Calculations with r2SCAN in the unnamed code search 13 films with (10-11) faces for a density of states near the Fermi level of 1.155 states/eV per atom, within 0.040 states/eV per atom. One candidate is calculated at a time.

The following table shows the mean nearest-neighbour distance for each candidate, taken from earlier calculations.

```
candidate	crystal structure	film	mean nearest-neighbour distance (Å)
Ti3Sn(10-11)	P6_3/mmc	6.9 Å	2.706
ZrB2(10-11)	P6/mmm	10.8 Å	2.026
Sb3Te2(10-11)	R-3m	10.9 Å	2.886
NbB2(10-11)	P6/mmm	4.2 Å	1.906
Ti2O(10-11)	–	11 Å, Ti at the surface	2.092
ThCu2(10-11)	P6/mmm	10.1 Å	2.626
Ta18Al19Ge2(10-11)	–	13 Å, Ge at the surface	2.631
Ta2N(10-11)	P-31m	10.0 Å	2.093
Pt3Ru2(10-11)	R-3m	4.7 Å	2.576
YZr3(10-11)	–	10 Å, Y at the surface	3.128
BaSi2(10-11)	P6/mmm	14.5 Å	2.705
Mo2O3(10-11)	R-3c	9.7 Å	1.994
Ag2Pd7(10-11)	P-31m	10.6 Å	2.714
```

Earlier results for films with (10-11) faces suggest a rule. A larger mean nearest-neighbour distance mostly comes with a higher density of states near the Fermi level. Candidates were chosen with this in mind.

The search starts with Ta18Al19Ge2(10-11). The result is 0.585 states/eV per atom. This is too low. A crystal with a larger mean nearest-neighbour distance is next. This is YZr3(10-11), with a mean nearest-neighbour distance of 3.128 Å. It gives 1.127 states/eV per atom. This crystal is therefore the one sought.